**The effective electron mass of crystals of four elements: finding a suitable crystal**

Among 14 crystals of four elements, we seek one whose effective electron mass is 0.26 mₑ, to within 0.01 mₑ. Each candidate is calculated in turn with vdW-DF, using SIESTA 5.4.2. All structures entered the calculations in the form obtained from an earlier relaxation with PBE.

We begin from the values of band gap found in earlier calculations, which are given for each candidate in the table.

| candidate | band gap (eV) |
|---|---|
| Mg9ZnCd2O12 (C2/m) | 2.67 |
| NaAgGeO3 (Pmm2) | 0.59 |
| Sr2ZrHfO6 (Amm2) | 3.60 |
| Sc2AlIn3N6 (P2/m) | 0.81 |
| LuScGe2O7 (C2) | 4.05 |
| ZrSn2Pb3O9 (Pmm2) | 1.35 |
| Li2SbH2Cl (Pm) | 0.48 |
| Mg9Zn2CdO12 (C2/m) | 3.04 |
| YSc2InN4 (I-4m2) | 0.89 |
| LiTa2AgO6 (Cmmm) | 1.70 |
| MgZn2CdS4 (P-42m) | 2.25 |
| YScBi2O6 (P3m1) | 2.05 |
| CuAgHgI4 (P222) | 0.79 |
| Li2H2NCl (Pm) | 3.01 |

Earlier results for crystals of four elements show that those with a larger band gap mostly have a larger effective electron mass as well. This guides the choice of the next candidate.

The first candidate is Sc2AlIn3N6. Its effective electron mass comes out as 0.12 mₑ. This is too low, so a crystal with a larger band gap is taken next: YScBi2O6, with a band gap of 2.05 eV. It gives 0.48 mₑ. A linear estimate from the last two results places the target near a band gap of 1.29 eV. The closest remaining candidate is ZrSn2Pb3O9, with 1.35 eV. It yields 0.36 mₑ. Too high a value calls for a smaller band gap. The next candidate is YSc2InN4, at 0.89 eV, and it yields 0.34 mₑ. Let us summarize the search. Following its rule and the results gathered, one expects the desired crystal to have a band gap no lower than 0.81 eV and no higher than 0.89 eV. Inspection of the remaining candidates shows that none has a band gap in this interval, so the search yields no crystal. For comparison, YSc2InN4 gave the closest value, 0.34 mₑ, over the four runs carried out.